## Search over biaxial strain in the (001) plane for the band gap of Mg3BN3 (P4/mmm)

Target: band gap of 1.515 eV for Mg3BN3 (P4/mmm), within 0.020 eV. Setting to vary: biaxial strain in the (001) plane. Calculations with N12-SX in VASP. Before these runs, all structures were relaxed with r2SCAN. Settings are limited to -3, -2, -1 and 0 %. Other values cannot be run.

First calculation at 0 % gives 1.401 eV. The value from the first run was too low. That run was already at an end of the available settings. So the search moves to the one side left. Next is -2 %, with 1.642 eV.

By a straight line through the last two points, the target lies at about -0.9 %. The run at -1 %, the closest setting available, gives 1.522 eV. This is within the tolerance of the target. The search ends.